Question: which of 14 crystals of space group P3m1 has a volume per atom of 33.64 Å³, within 0.90 Å³? The volume per atom is calculated for one candidate at a time, with PW91 in SIESTA. Candidates with their known mean atomic mass:

| candidate | mean atomic mass (u) |
|---|---|
| Al2GaN3 | 27.62 |
| SiGe2Pb3 | 132.49 |
| AlNiCu | 49.74 |
| MgCd2Te3 | 105.32 |
| ZrHfCN | 73.93 |
| AlGaInAs3 | 72.72 |
| MgCd2Se3 | 81.01 |
| GaAl3N4 | 25.84 |
| InBN2 | 38.41 |
| AlGaInSb3 | 96.13 |
| AlGaInP3 | 50.74 |
| GaAlP2 | 39.66 |
| Al3CuAg | 50.47 |
| Mg3SeS2 | 36.00 |

Guide for the choice: in earlier results for crystals of space group P3m1, mean atomic mass and volume per atom mostly rise together.

First candidate: AlNiCu, with a volume per atom of 12.51 Å³.

To bring the value up, SiGe2Pb3 is chosen (mean atomic mass 132.49 u, higher). Result: 33.27 Å³.

Match found. The search ends with this crystal.